Among 8 crystals that contain lead, one with a minimum direct gap of 3.08 eV, within 0.06 eV, is to be found. Candidates are calculated one at a time with SCAN in GPAW. The crystal structures had been relaxed with a different method, r2SCAN, before these calculations. Listed below is the mean atomic mass of each candidate, known beforehand.

| candidate | mean atomic mass (u) |
|---|---|
| Sr2ZrPbO6 (Fm-3m) | 56.97 |
| TiSnPb2O6 (Fm-3m) | 67.70 |
| HgPb3S4 (P3m1) | 118.80 |
| PbZrO3 (cubic perovskite) | 69.28 |
| TlPbI3 (cubic perovskite) | 158.46 |
| ScTaPb2O6 (Fm-3m) | 73.63 |
| ZnPb3SeS3 (Pm) | 107.77 |
| CsPbI3 (cubic perovskite) | 144.16 |

Earlier results for crystals that contain lead show that those with a higher mean atomic mass mostly have a smaller minimum direct gap. This was used to guide the choice.

The first candidate is ScTaPb2O6, with a minimum direct gap of 2.91 eV. To bring the result up, TiSnPb2O6 (Fm-3m) is calculated next, with a lower mean atomic mass of 67.70 u. It gives 3.00 eV. The value lies below the target. A lower mean atomic mass is therefore sought, and Sr2ZrPbO6, at 56.97 u, gives 3.21 eV. The search ends without a match. From the results so far and the rule of the search, the wanted crystal should have a mean atomic mass between 56.97 u and 67.70 u, but none of the untried candidates falls in that range. The closest result was that of TiSnPb2O6 (Fm-3m), at 3.00 eV.